Using MACE-MPA-0 in MACE, we calculated the surface energy for one candidate at a time in order to find which of 10 films that contain magnesium reaches 1.11 J/m² within 0.03 J/m².

Earlier calculations provide the mean nearest-neighbour distance of each candidate. These are collected in the following table.

```
candidate	crystal structure	film	mean nearest-neighbour distance (Å)
Ba2MgAs2(100)	Cmc2_1	9.1 Å	2.87
Mg2Pb(111)	antifluorite	15.9 Å	2.94
MgZnCdTe3(11-20)	P3m1	6.8 Å	2.72
MgZn4CdO6(010)	Cm	15.1 Å	1.99
MgIn(110)	P4/mmm	9.3 Å	3.16
YMgAg(10-10)	P-62m	13.1 Å	2.93
MgPb(001)	Pmma	16.0 Å	3.22
MgZnO2(100)	Pmn2_1	9.9 Å	1.95
Mg2ZnO3(001)	I4/mmm	6.3 Å	2.13
MgAlInO4(11-20)	R3m	4.9 Å	1.92
```

In previous work on films that contain magnesium, crystals with a larger mean nearest-neighbour distance were found for the most part to have a lower surface energy. This observation informed the order in which candidates were examined.

For the first candidate, Mg2ZnO3(001), the calculation gave 0.79 J/m².

Since the value was too low, MgAlInO4(11-20) was calculated next, its mean nearest-neighbour distance of 1.92 Å being smaller. The result was 1.15 J/m².

Linear estimation from the two most recent results points to a mean nearest-neighbour distance of about 1.94 Å. Among the remaining crystals, MgZnO2(100), with 1.95 Å, is closest and gave 1.12 J/m².

As the value lies within the tolerance, this is the crystal sought, found after three runs.